**Matching a required Debye temperature within crystals of space group C222**

Among 15 crystals of space group C222, I looked for one with a Debye temperature of 593.3 K to within 20.0 K, running MACE-MPA-0 in MACE on one candidate after the other. Here is the volume per atom of each candidate, taken from earlier calculations:

```
candidate    volume per atom (Å³)
Zr2TiSnO8                  14.011
Ta2NbSi6                   14.521
Al8CoNiIr2                 15.168
Ti2MoSi4Ge2                14.501
Cd6TeSeS4                  28.469
Ti2NbSi4Ge2                14.782
Hf2CoNi3Si4                13.606
Zr3TiO8                    14.191
Sc2TaNbO8                  13.593
Ti2TaSi4Ge2                14.716
CoAgSn8                    24.361
CoNiSn8                    22.953
TiSn3O8                    13.522
Al3In3As4P2                25.308
Ti2VSi4Ge2                 14.213
```

Among crystals of space group C222, a larger volume per atom has mostly gone with a lower Debye temperature in earlier results, so the next candidate is chosen accordingly.

I started with Ti2VSi4Ge2 and got a Debye temperature of 627.9 K. The result is above the target, so I moved to a crystal with a larger volume per atom, namely Ti2NbSi4Ge2 at 14.782 Å³. It gives 613.2 K. With this result inside the tolerance, the search is complete after two runs.